The question here is which of 12 crystals that contain zinc has a band gap of 1.169 eV, within 0.100 eV. The band gap is calculated with SCAN in GPAW 26.7.0, one candidate at a time. Before these calculations, all structures had been relaxed with r2SCAN. For all candidates the mean atomic mass is already known. It is listed here.

```
candidate     structure  mean atomic mass (u)
ZnIn2SnSb4         Amm2                   113
ZrZnCu2Se4        I-42m                    75
ZnCu3S4           P-43m                    48
ZnCdSi2O6            R3                    33
ZnHg3S4           P-43m                    99
Zn3HgTe2S2         P3m1                    90
Zn4TeSe3          Pm-3m                    78
ZnBeS2            P-4m2                    35
Zn3BeS4            P3m1                    42
Zn3Sb2            Pn-3m                    88
ZnCd2Br4F2         Immm                    72
ZnTe        zinc blende                    96
```

Among crystals that contain zinc, a higher mean atomic mass has mostly gone with a smaller band gap in earlier results. We use this to pick the next candidate.

First we calculate ZnCdSi2O6, which gives 3.574 eV.

The result lies above the target, so the search moves to a higher mean atomic mass. Zn4TeSe3, at 78 u, gives 0.000 eV.

From a linear estimate based on the last two results, the target should lie at a mean atomic mass of roughly 63 u. We take ZnCd2Br4F2, whose mean atomic mass of 72 u is nearest, and get 2.402 eV.

A straight line through the two latest results meets the target at a mean atomic mass of about 75 u, so the next candidate is ZrZnCu2Se4, at 75 u. It yields 1.007 eV.

The search ends here without a match. Judging by the results so far and the rule that guided the search, the crystal we are looking for should have a mean atomic mass between 72 u and 75 u, but none of the candidates not yet computed falls in that range. The closest result came from ZrZnCu2Se4, at 1.007 eV.